Goal for TaC (rock salt): find the pressure at which its mean nearest-neighbour distance reaches 2.217 Å, within 0.001 Å. We calculate this with PBEsol in VASP. The available settings are limited to 0, 2.5, 5 and 7.5 GPa, and the answer must be sought among these.

At 0 GPa the first run comes out at 2.222 Å. 5 GPa is the next setting to try, since the current value is too high and pressure usually brings the atoms closer together. It comes out at 2.211 Å.

Drawing a straight line through the last two points puts the target near 2.3 GPa. So next is 2.5 GPa: 2.217 Å. Close enough to 2.217 Å, so we're done.